For ZnIn2O4 (Pnma), we want the strain along [100] under uniaxial stress that gives a band gap of 0.71 eV within 0.01 eV. Calculations with LDA in CP2K 2026.2 settle this. The crystal structures were relaxed beforehand with PBEsol. We can run the calculations at -2.4, -1.2, 0, +1.2 and +2.4 %, and at no other settings.

Our first run is at 0 %. It yields 0.64 eV. We are below the target and cannot yet tell which way to move, so we run at −1.2 %. The result is 0.68 eV. A straight line through the two latest results hits the target at about −2.1 %. The closest setting is −2.4 %, with a result of 0.71 eV. That is close enough to the target of 0.71 eV, and the search stops.